# Which of the crystals with the rock-salt structure that contain tellurium has the volume per atom we want

Here there are 10 crystals with the rock-salt structure that contain tellurium, and the goal is the one whose volume per atom comes to 33.5 Å³, within 0.5 Å³. Each candidate is calculated separately with PET-MAD-S 1.6, using UPET.

For every candidate the mean atomic mass is already known, and here it is:

\begin{tabular}{lr}
\hline
candidate & mean atomic mass (u) \\
\hline
LaTe & 133 \\
BiTe & 168 \\
PbTe & 167 \\
BeTe & 68 \\
GeTe & 100 \\
YTe & 108 \\
BaTe & 132 \\
ScTe & 86 \\
HgTe & 164 \\
ZnTe & 96 \\
\hline
\end{tabular}

We lean on earlier results for crystals with the rock-salt structure that contain tellurium here, which show that those with a higher mean atomic mass mostly also have a larger volume per atom.

Beginning with BeTe, we get a volume per atom of 19.4 Å³.

The value is too low. The next choice is therefore LaTe, which has a higher mean atomic mass of 133 u, and its result is 33.5 Å³.

With that result, close to 33.5 Å³, this crystal is the one the search was looking for.